Target: a volume per atom of 12.89 Å³ (within 0.01 Å³) for Ti2GeC (P6_3/mmc). The pressure is varied and each setting is calculated with PBEsol in the unnamed code. The answer is limited to the computed settings, which are 0, 0.7, 1.5 and 3 GPa.

At 0 GPa, the starting point, the result is 13.01 Å³. So far the value is too high. It is known that pressure lowers the volume per atom. Accordingly 1.5 GPa is tried next and yields 12.89 Å³. This is within the tolerance of the target, and the search ends after two runs.